At which pressure does the longitudinal speed of sound of LaAgSb2 (P4/nmm) reach 3.738 km/s, within 0.030 km/s? PET-OMAD-S calculations in UPET 0.3.1 are used to find out. No settings other than 0, 2, 4 and 8 GPa can be run.

We start at 0 GPa and obtain 3.620 km/s. At the end of the range, the first run fell short of the target. That leaves the settings on one side only. With 4 GPa, the result is 3.920 km/s. By a linear estimate, the target lies at about 1.6 GPa. The next run uses 2 GPa, the nearest available, and gives 3.726 km/s. This is within the tolerance, so the search ends after three runs.